### Target volume per atom for AlBSb2 (P-4m2): a search over the strain along [110] under uniaxial stress

To find the strain along [110] under uniaxial stress for which the volume per atom of AlBSb2 (P-4m2) is 24.103 Å³ (within 0.020 Å³), I ran a series of PBE calculations in GPAW 26.7.0. Only -1.2, 0, +1.2 and +2.4 % can be used as settings.

I started at 0 %, which gives 23.867 Å³. The value so far is too low. Since stretching a crystal usually gives it more volume, I moved to +1.2 %, which gave 23.984 Å³.

A linear estimate from the last two points gives about +2.4 %, so I chose the nearest available setting, +2.4 %. This yields 24.112 Å³. That is close enough to the target of 24.103 Å³, and no further runs were needed.